I want to find the pressure at which the mean nearest-neighbour distance of Si2PbC3 (P3m1) reaches 1.923 Å, within 0.002 Å, using PET-OMat-S calculations in UPET. Runs are possible at 0, 1.5, 3 and 6 GPa and at no other setting.

Run 1 at 0 GPa: 1.937 Å. So far the result is too high. I know that pressure usually brings the atoms closer together, so the next setting to try was 1.5 GPa. It gave 1.932 Å. The last two runs, joined by a straight line, point to about 4.2 GPa. The closest I can take is 3 GPa, which gives 1.927 Å. The last step went the right way but not far enough, so I went further, to 6 GPa. It gives 1.918 Å. I have to stop without a match. The target of 1.923 Å falls between the results for 3 GPa and 6 GPa, and no setting lies between those two. Neither result is close enough. 3 GPa comes nearest, at 1.927 Å. Interpolating linearly, the target would be reached at about 4.3 GPa.